Among 8 films with (100) faces that contain ruthenium, one with a density of states near the Fermi level of 0.73 states/eV per atom, within 0.01 states/eV per atom, is sought. The density of states near the Fermi level is obtained with PBE in GPAW 26.7.0, one candidate per run.

Earlier calculations provide the mean nearest-neighbour distance of all candidates. They are collected in the table below.

| candidate | crystal structure | film | mean nearest-neighbour distance (Å) |
|---|---|---|---|
| PdRuGe2(100) | P2_1 | 14.7 Å | 2.5248 |
| NiRuGe2(100) | P2_1 | 9.5 Å | 2.4313 |
| TiRuO4(100) | Cmmm | 6.5 Å | 1.8881 |
| LaRuSi3(100) | I4mm | 6.4 Å | 2.5376 |
| RuW2Mo2(100) | – | 13 Å, Ru at the surface | 2.6142 |
| LaRu2P2(100) | I4/mmm | 8.1 Å | 2.4725 |
| Al4CuRu(100) | I422 | 6.0 Å | 2.5145 |
| Ti3Al10Ru2(100) | – | 11 Å, Ru at the surface | 2.5937 |

Earlier results for films with (100) faces that contain ruthenium show that those with a larger mean nearest-neighbour distance mostly have a higher density of states near the Fermi level. This guides the choice of the next candidate.

For the first candidate, LaRu2P2(100), the density of states near the Fermi level comes out as 0.68 states/eV per atom.

The result is too low, so the next candidate has a larger mean nearest-neighbour distance: LaRuSi3(100), at 2.5376 Å. It gives 0.52 states/eV per atom.

Contrary to the expected trend, LaRuSi3(100) moved the value away from the target. The mean nearest-neighbour distance is therefore not the only factor, and the search goes on. To bring the value up, RuW2Mo2(100) is calculated next, with a larger mean nearest-neighbour distance of 2.6142 Å. It yields 0.92 states/eV per atom.

Fitting a straight line to the last two points gives a target mean nearest-neighbour distance near 2.5778 Å. Ti3Al10Ru2(100), with 2.5937 Å, is the nearest candidate left and gives 0.73 states/eV per atom.

With this result the target of 0.73 states/eV per atom is met, and the search stops after four runs.